## Setting the mean nearest-neighbour distance of Zr3HfO8 (P-4m2) through the biaxial strain in the (001) plane

At what biaxial strain in the (001) plane does the mean nearest-neighbour distance of Zr3HfO8 (P-4m2) reach 2.079 Å, to within 0.001 Å? This is answered with a series of PBEsol calculations in Quantum ESPRESSO. The permitted settings are fixed at -1.5, -0.75, 0, +0.75 and +1.5 %, and no other values can be requested.

The first run, at 0 %, gives 2.072 Å.

Because stretching a crystal usually moves its atoms apart and the current value is too low, the workflow selects +0.75 % as the next setting. It returns 2.079 Å.

As this falls within the tolerance, the search is complete after two runs.